Target: a mean nearest-neighbour distance of 1.872 Å within 0.001 Å for SiC (zinc blende). Variable: strain along [110] under uniaxial stress. Calculations: revPBE+D3(BJ), VASP. Restriction: the setting is limited to -2, -1, 0, +1 and +2 %.

At 0 %, the first run gives 1.875 Å.

The value is too high. Given that stretching a crystal usually moves its atoms apart, the appropriate next setting is -1 %. The run with -1 % gives 1.868 Å.

Between -1 % and 0 % there is no further setting, and the target of 1.872 Å lies between their results. Neither result is within the tolerance. The best available is 0 %, which gives 1.875 Å. Interpolating linearly gives an estimate of about -0.4 % for the target.